LDA calculations in GPAW are run on 13 crystals of three elements, one at a time, until one shows a band gap of 3.68 eV within 0.10 eV. Before these calculations, the structures were relaxed with r2SCAN.

The following table gives the mean atomic mass, already known, for each candidate.

```
candidate  structure  mean atomic mass (u)
Si5Ge6Pb        P3m1                 65.28
Ga5InP6           Cm                 54.11
GeSnO4          Cmmm                 42.56
ZnCd3S4        I-42m                 66.36
Nb2AsC      P6_3/mmc                 68.19
Si4GeSn         Imm2                 50.61
GaAl3N4       P6_3mc                 25.84
Si3GeC2       P6_3mc                 30.15
YAl3O6          C2/m                 26.58
Sr6TiO8        Fm-3m                 46.77
GaB2As3         P3m1                 52.68
HfSi5C6         P3m1                 32.58
Sn2Pb3S5        C2/m                101.93
```

The choice follows a trend from earlier results for crystals of three elements: where the mean atomic mass is higher, the band gap is mostly smaller.

ZnCd3S4 is calculated first and gives 0.99 eV. Since the value falls short of the target, we pick Si3GeC2, with a lower mean atomic mass of 30.15 u. Its result is 0.00 eV. The result for Si3GeC2 moved away from the target, against the rule of thumb, so the mean atomic mass is not all that counts. The search continues. To raise the value, the next choice has a lower mean atomic mass: GaAl3N4, with 25.84 u, giving 3.65 eV. This crystal is the match, and the search concludes.